### Finding a crystal with a chosen minimum direct gap among crystals that contain indium

Which crystal should we pick? The candidates are 15 crystals that contain indium. The goal is a minimum direct gap of 0.684 eV, within 0.100 eV. We compute the minimum direct gap of each candidate separately, with r2SCAN in GPAW 26.7.0. A note on structures. These were relaxed with PBEsol before the calculations here. The mean atomic mass needs no new calculation. Here are the known values for all candidates.

```json
[
  {"candidate": "In4SeS3 (Pm)", "mean atomic mass (u)": 79.3},
  {"candidate": "GaIn2N3 (P-3m1)", "mean atomic mass (u)": 56.9},
  {"candidate": "GaInP2 (I-42d)", "mean atomic mass (u)": 61.6},
  {"candidate": "Ga4InAs5 (I-4)", "mean atomic mass (u)": 76.8},
  {"candidate": "GaIn4P5 (Imm2)", "mean atomic mass (u)": 68.4},
  {"candidate": "ScAlGaInO6 (Cm)", "mean atomic mass (u)": 35.2},
  {"candidate": "GaInP2 (P3m1)", "mean atomic mass (u)": 61.6},
  {"candidate": "In2AgAuS4 (P222_1)", "mean atomic mass (u)": 82.8},
  {"candidate": "KInP2O7 (C2)", "mean atomic mass (u)": 29.8},
  {"candidate": "Ga5InN6 (Cm)", "mean atomic mass (u)": 45.6},
  {"candidate": "Al3InO6 (Cm)", "mean atomic mass (u)": 29.2},
  {"candidate": "In2AsP (F-43m)", "mean atomic mass (u)": 83.9},
  {"candidate": "In2MoO6 (P-31m)", "mean atomic mass (u)": 46.8},
  {"candidate": "GaInCu2Te4 (I-4)", "mean atomic mass (u)": 102.8},
  {"candidate": "ZnIn2Se4 (I-4)", "mean atomic mass (u)": 87.3}
]
```

Among crystals that contain indium, a higher mean atomic mass mostly goes with a smaller minimum direct gap. This guides our choice.

First up: GaInP2 (I-42d). We get a minimum direct gap of 1.693 eV. Too high, so the next pick has a higher mean atomic mass. That is In4SeS3, at 79.3 u, and it comes out at 1.824 eV. With In4SeS3, we got further from the target, not closer. The rule of thumb failed here. Other factors matter besides the mean atomic mass. The search continues. Since the value exceeds the target, the next candidate should have a higher mean atomic mass. This is GaInCu2Te4, at 102.8 u, which yields 0.641 eV. That does it. GaInCu2Te4 gives 0.641 eV and meets the target of 0.684 eV, after three runs.